The question is at which pressure the mean nearest-neighbour distance of Al2Ni2CuPt (P-4m2) comes to 2.315 Å, within 0.005 Å. It was answered by calculations with r2SCAN using VASP. Results can be obtained at 0, 5, 10 and 20 GPa, and at no other settings.

The search was begun at 0 GPa, where 2.420 Å was obtained. Because pressure usually brings the atoms closer together, a value that is too high indicates on which side the next setting should lie. Accordingly, 10 GPa was tried, with a result of 2.360 Å. A straight line through the last two runs reaches the target at about 17.5 GPa. The nearest available setting, 20 GPa, gave 2.315 Å. The target of 2.315 Å was thus met within the tolerance, and no further runs were made.